Among 12 crystals that contain beryllium, we seek one with an effective electron mass of 0.38 mₑ (within 0.02 mₑ). Candidates are calculated singly, with LDA in VASP 6.6.1, until one meets this. For each candidate, the minimum direct gap is already known from previous calculations. These values are collected below.

\begin{tabular}{lrr}
\hline
candidate & structure & minimum direct gap (eV) \\
\hline
Zn3BeCd4S8 & Pm & 1.505 \\
Mg3BeHg3S7 & R3m & 0.536 \\
Be2Cd2SeS3 & Pmm2 & 1.403 \\
Zn3BeHg3S7 & R3m & 0.298 \\
BeTeO4 & I-4 & 2.794 \\
BeCdSeS & Pmm2 & 1.523 \\
BeSO4 & I-4 & 7.313 \\
Zn3BeCd4Te8 & Pm & 0.976 \\
Be4CdTe5 & I-4m2 & 1.577 \\
Zn3Be2Te4Se & Imm2 & 1.545 \\
MgZn3Be2Se6 & P31m & 2.071 \\
Be2Cd2HgTe5 & R3m & 0.534 \\
\hline
\end{tabular}

Earlier results for crystals that contain beryllium show that those with a larger minimum direct gap mostly have a larger effective electron mass. This guides the choice of the next candidate.

For the first candidate, BeSO4, the effective electron mass comes out at 0.61 mₑ.

Since the value exceeds the target, the next candidate should have a smaller minimum direct gap. This is BeTeO4, at 2.794 eV, which yields 0.59 mₑ.

As the result lies above the target, the next choice is Mg3BeHg3S7, with a smaller minimum direct gap of 0.536 eV. It gives 0.13 mₑ.

From the last two results, a straight line suggests a minimum direct gap of about 1.763 eV. The remaining candidate closest to this is Be4CdTe5 (1.577 eV), giving 0.37 mₑ.

The result fits the target, so this is the crystal in question. In all, four runs were made.